**Crystals of space group P3: looking for a suitable density**

To find a crystal with a density of 14.4 g/cm³ (within 0.5 g/cm³) among 13 crystals of space group P3, I ran PBEsol calculations in Quantum ESPRESSO 7.5, one candidate after another. For guidance, the table below gives the known mean atomic mass of each candidate.

```
candidate     mean atomic mass (u)
Sc2AlGa3PN5                     36
Na3S2O                          25
Ta2RuN3                         84
Ta2WN3                          98
Ta4NbVN6                        79
AlGa4InN6                       42
CsRbNa2Be2F8                    31
Ta2NbN3                         83
Na2PClO8                        20
MgZn4CdO6                       41
Ta3WMo2N6                       84
Ta3W2MoN6                       91
Si3GeO8                         24
```

Within crystals of space group P3, earlier results point to a higher density for those with a higher mean atomic mass in most cases, so I used that as a guide.

1. The first candidate was Ta2RuN3, with a density of 12.6 g/cm³.
2. With the result too low, I turned to Ta3W2MoN6, which has a higher mean atomic mass (91 u), and obtained 13.7 g/cm³.
3. Fitting a straight line to the last two results gives a mean atomic mass of 95 u or so for the target. Among the rest, Ta2WN3 is closest at 98 u, and its value came to 14.7 g/cm³.

This crystal fits the target, so no further candidates needed checking.